Among 10 crystals of the CsCl type, which one reaches a maximum zone-centre phonon frequency without LO shift of 281.3 cm⁻¹ within 6.0 cm⁻¹? The maximum zone-centre phonon frequency without LO shift is calculated for a single candidate at a time, using HSE06 in the unnamed plane-wave code.

Before starting, we gather the mean nearest-neighbour distances of the candidates from earlier calculations, as shown in the table below.

| candidate | mean nearest-neighbour distance (Å) |
|---|---|
| AlRu | 2.5742 |
| CoNi | 2.4623 |
| VPt | 2.7149 |
| TaPd | 2.7799 |
| CoMo | 2.5979 |
| VMo | 2.6340 |
| VCo | 2.5174 |
| NiPt | 2.5539 |
| PtRu | 2.6619 |
| CoSi | 2.3889 |

For crystals of the CsCl type, earlier results suggest that the maximum zone-centre phonon frequency without LO shift is mostly lower where the mean nearest-neighbour distance is larger. We let this guide the search.

1. Starting with CoNi, we get 237.4 cm⁻¹.
2. The value is too low. CoSi has a smaller mean nearest-neighbour distance, namely 2.3889 Å, so it comes next, giving 279.5 cm⁻¹.

This crystal meets the target of 281.3 cm⁻¹ within the tolerance, which ends the search after two runs.